Which share of Te replaced by Se brings the maximum zone-centre vibration frequency of CaY2Te4 (P2/m) to 231.65 cm⁻¹, within 2.00 cm⁻¹? PBEsol calculations in VASP 6.6.1 are made at several settings to find out. Runs are available only at 0, 25, 50, 75 and 100 %.

At 50 %, the first result is 218.53 cm⁻¹. The value is below the target. To find the direction, a second run is made at 100 %, giving 232.26 cm⁻¹. This meets the target of 231.65 cm⁻¹ within the tolerance, and the search stops after two runs. By interpolation, the value of exactly 231.65 cm⁻¹ corresponds to about 97.8 %.